The task: among 12 crystals that contain potassium, find one with a mean nearest-neighbour distance of 2.7676 Å, give or take 0.0300 Å. Each candidate is calculated separately with PBE, using CP2K. The table below gives the mean atomic mass of each candidate, which is known beforehand.

```json
[
  {"candidate": "K2MnTe2", "structure": "Ibam", "mean atomic mass (u)": 77.67},
  {"candidate": "KTi2BiO6", "structure": "I-42m", "mean atomic mass (u)": 43.98},
  {"candidate": "KTaSe3", "structure": "cubic perovskite", "mean atomic mass (u)": 91.39},
  {"candidate": "KPH2", "structure": "P2_1/m", "mean atomic mass (u)": 18.02},
  {"candidate": "K3Cr2AgO8", "structure": "P-3m1", "mean atomic mass (u)": 32.65},
  {"candidate": "KLaZr2O6", "structure": "Pmm2", "mean atomic mass (u)": 45.64},
  {"candidate": "K2TiF6", "structure": "P-3m1", "mean atomic mass (u)": 26.67},
  {"candidate": "KScHf2O6", "structure": "P4/mmm", "mean atomic mass (u)": 53.70},
  {"candidate": "KCuPbN2", "structure": "P-4m2", "mean atomic mass (u)": 67.57},
  {"candidate": "K6TaNbSe8", "structure": "R3", "mean atomic mass (u)": 71.26},
  {"candidate": "Cs3KTa2Cl12", "structure": "P-4m2", "mean atomic mass (u)": 68.06},
  {"candidate": "K2AlAgCl6", "structure": "Fm-3m", "mean atomic mass (u)": 42.57}
]
```

To choose the next candidate, we use a trend from earlier results for crystals that contain potassium: where the mean atomic mass is higher, the mean nearest-neighbour distance is mostly larger too.

Our first calculation is for KPH2, and it gives a mean nearest-neighbour distance of 1.8213 Å. This is too low, so a crystal with a higher mean atomic mass is chosen next: K6TaNbSe8, with a mean atomic mass of 71.26 u. It gives 2.7783 Å. That matches the target of 2.7676 Å, so the search ends with this crystal.